Finding the biaxial strain in the (001) plane that gives In3P2N (Pm) a wanted density

We look for the biaxial strain in the (001) plane that brings the density of In3P2N (Pm) to 5.43 g/cm³, allowing a deviation of 0.01 g/cm³. The runs are r2SCAN calculations carried out in VASP 6.6.1. Here the available settings are -2.4, -1.6, -0.8 and 0 %, and results exist for no others.

Starting at 0 %, the result is 5.32 g/cm³. The result up to now is too low. It is known that stretching a crystal usually lowers its density, so the setting should be changed in that sense, and we therefore try -1.6 %, obtaining 5.44 g/cm³.

With this result inside the tolerance, the search is finished. An interpolation between the runs puts exactly 5.43 g/cm³ at roughly -1.467 %.